Among 9 crystals of three elements, which reaches a band gap of 1.273 eV to within 0.070 eV? Calculations with SIESTA at the PBEsol+D3 level, one crystal at a time, decide it. The volume per atom of each candidate is known from earlier calculations and listed below.

| candidate | structure | volume per atom (Å³) |
|---|---|---|
| SrCaS2 | P4/mmm | 24.240 |
| KSbO3 | R-3 | 15.596 |
| Mg5ZnO6 | C2/m | 9.347 |
| Ga3BAs4 | P-43m | 20.120 |
| Cd2SeS | P-4m2 | 25.862 |
| Cd4SeS3 | P-43m | 25.053 |
| Zn4TeSe3 | P-43m | 23.597 |
| ZnIn2O4 | spinel | 12.739 |
| MgGeN2 | Pna2_1 | 11.879 |

The choice is guided by earlier results for crystals of three elements: where the volume per atom is larger, the band gap is mostly smaller.

First up is Cd4SeS3: 1.083 eV.

Below the target, hence Zn4TeSe3 next, whose volume per atom of 23.597 Å³ is smaller. Result: 1.233 eV.

That is within tolerance. This crystal is the one looked for, and the search ends.